Finding a crystal with a given elastic constant C11 among crystals that contain strontium

There are 10 crystals that contain strontium to choose from. The aim is an elastic constant C11 of 274.5 GPa, within 9.0 GPa. Candidates are calculated one after the other with PBE in VASP.

The following table lists the mean nearest-neighbour distance of the candidates. Each value is taken from earlier calculations.

| candidate | structure | mean nearest-neighbour distance (Å) |
|---|---|---|
| SrMgTeSe | R3m | 2.975 |
| SrGeN2 | P4/nmm | 2.065 |
| Sr2TlAsI2 | P-6m2 | 3.345 |
| SrSe | rock salt | 3.151 |
| SrGa3 | Cu3Au type | 3.204 |
| SrTi2PbO6 | I4mm | 2.028 |
| Sr6BiAsN2 | Fm-3m | 2.811 |
| SrZrAl2O6 | P4/mmm | 1.997 |
| SrLi4S2Br2 | P4/mmm | 2.558 |
| Sr3CaPtO6 | R-3c | 2.232 |

For crystals that contain strontium, earlier results link mean nearest-neighbour distance and elastic constant C11. When the mean nearest-neighbour distance is larger, the elastic constant C11 is mostly lower. This guides the search.

First, Sr2TlAsI2 is calculated. Its elastic constant C11 is 37.6 GPa.

This result is too low. A crystal with a smaller mean nearest-neighbour distance is tried next. That is SrGeN2, with a mean nearest-neighbour distance of 2.065 Å. It gives 151.6 GPa.

The value lies below the target. So the next candidate should have a smaller mean nearest-neighbour distance. We take SrZrAl2O6, whose mean nearest-neighbour distance is 1.997 Å. The result is 345.0 GPa.

This is above the target. A larger mean nearest-neighbour distance should help. SrTi2PbO6 has a mean nearest-neighbour distance of 2.028 Å, and its result is 271.8 GPa.

This is within the tolerance of the target. This crystal is the one we were looking for.